Searching crystals of space group Cm for a crystal with a target estimated Vickers hardness

Goal: an estimated Vickers hardness of 3.4 GPa (tolerance 0.1 GPa) among 12 crystals of space group Cm. Method: PET-OMat-S+D3(BJ) in UPET, one candidate per run.

The table below gives the volume per atom of each candidate, taken from earlier calculations.

```
candidate    volume per atom (Å³)
Si7SnC8                    10.916
AlIn4AsP4                  24.870
In5As4P                    27.954
GaIn4AsP4                  24.926
Ga2AsP                     21.501
Ga3InSbAs3                 25.682
In3SbAs2                   30.666
AlGa2SbP2                  22.712
Al2In4As3P3                25.009
Ga3BSbAs3                  21.770
Ga5As4P                    22.362
Al5As4P                    22.233
```

I guide the choice by a trend seen in earlier results for crystals of space group Cm: those with a larger volume per atom mostly have a lower estimated Vickers hardness.

Starting candidate: Ga3BSbAs3, result 5.7 GPa.

Since the value exceeds the target, I took AlGa2SbP2, whose volume per atom is larger at 22.712 Å³. The result was 6.1 GPa.

Against the rule of thumb, AlGa2SbP2 moved away from the target. Since the volume per atom does not decide everything, I carried on. To bring the value down, I picked GaIn4AsP4, with a larger volume per atom (24.926 Å³), and got 4.9 GPa.

The two latest results, joined by a straight line, point to a volume per atom of roughly 27.694 Å³. I chose In5As4P, whose volume per atom of 27.954 Å³ is closest, and got 4.0 GPa.

Linear estimate: volume per atom of about 29.973 Å³. Nearest remaining candidate: In3SbAs2, 30.666 Å³. Result: 3.3 GPa.

With this result inside the tolerance, I have found the crystal, after five runs.